Lattice parameter b of ScAl2N3 (Cm) as a function of share of N replaced by C

The share of N replaced by C giving ScAl2N3 (Cm) a lattice parameter b of 3.2801 Å (within 0.0010 Å) is sought. Each run uses MACE-MPA-0 in MACE 0.3.16. Runs are available only at 0, 5.56, 8.33 and 16.67 %.

Run 1, at 0 %: 3.2605 Å. Result of the first run is below the target. That run already sat at the limit of the range, so the search can only move one way. 8.33 % gives 3.2772 Å. Continue further, to 16.67 %: 3.2803 Å. That meets the tolerance. No further runs needed. By interpolation, 3.2801 Å falls at roughly 16.13 %.

All runs described above, in the order they were made:

| share replaced (%) | b (Å) |
|---|---|
| 0 | 3.2605 |
| 8.33 | 3.2772 |
| 16.67 | 3.2803 |